# Selecting crystals of space group I-42d by effective electron mass

Which of 12 crystals of space group I-42d has an effective electron mass of 0.53 mₑ, within 0.02 mₑ? The effective electron mass is calculated with PBEsol in VASP, one candidate at a time.

The candidates and their minimum direct gaps, as obtained in earlier calculations, are as follows.

| candidate | minimum direct gap (eV) |
|---|---|
| CaLa2S4 | 2.034 |
| AlCuS2 | 1.764 |
| Mg2SnO4 | 2.054 |
| BeSnO2 | 0.796 |
| AlCuSe2 | 0.949 |
| NaBO2 | 6.333 |
| AlCuTe2 | 1.146 |
| InAlSb2 | 0.544 |
| BeSiN2 | 3.413 |
| CaSiAs2 | 1.180 |
| LiGaS2 | 3.027 |
| CdSiAs2 | 0.581 |

Within crystals of space group I-42d, earlier results link a larger minimum direct gap to a larger effective electron mass in most cases. Candidates are chosen with this in mind. First, CaSiAs2 is calculated. Its effective electron mass is 0.45 mₑ. To bring the value up, AlCuS2 is chosen for its larger minimum direct gap of 1.764 eV. It yields 0.21 mₑ. The result for AlCuS2 departs from the expected trend, which shows that the minimum direct gap is only a rough guide. The search proceeds. To bring the value up, BeSiN2 is chosen for its larger minimum direct gap of 3.413 eV. It yields 0.35 mₑ. Below target, so the search moves to NaBO2, with a larger minimum direct gap (6.333 eV), and obtains 0.55 mₑ. This is the crystal the search was looking for.